Which of 11 crystals of space group Cm that contain tellurium has a band gap of 0.192 eV, to within 0.040 eV? To answer this, the band gap is calculated for individual candidates in turn, using LDA in VASP. Earlier calculations provide the volume per atom for each candidate. These values are given in the following table.

```json
[
  {"candidate": "ZnCd3TeSe2S", "volume per atom (Å³)": 26.310},
  {"candidate": "Zn5CdTe2Se3S", "volume per atom (Å³)": 23.798},
  {"candidate": "Hg6Te3SeS2", "volume per atom (Å³)": 29.545},
  {"candidate": "GeSnTe2", "volume per atom (Å³)": 27.895},
  {"candidate": "Zn5CdTe3Se3", "volume per atom (Å³)": 25.266},
  {"candidate": "Cd4TeSe3", "volume per atom (Å³)": 28.721},
  {"candidate": "ZnHg3Te2SeS", "volume per atom (Å³)": 28.104},
  {"candidate": "Cd6Te3SeS2", "volume per atom (Å³)": 28.860},
  {"candidate": "Zn6Te3SeS2", "volume per atom (Å³)": 23.151},
  {"candidate": "Be6TeSe5", "volume per atom (Å³)": 17.324},
  {"candidate": "ZnHg3Te2Se2", "volume per atom (Å³)": 29.053}
]
```

The selection relies on a trend seen in earlier results for crystals of space group Cm that contain tellurium: those with a larger volume per atom mostly have a smaller band gap.

For ZnHg3Te2SeS, the first candidate, the calculated band gap is 0.000 eV.

To raise the result, the next crystal has a smaller volume per atom: ZnCd3TeSe2S, at 26.310 Å³. Its calculation gives 0.500 eV.

A linear estimate from the last two results places the target near a volume per atom of 27.415 Å³. The closest remaining candidate is GeSnTe2, at 27.895 Å³. Its result is 0.212 eV.

The crystal sought has thus been found after three runs.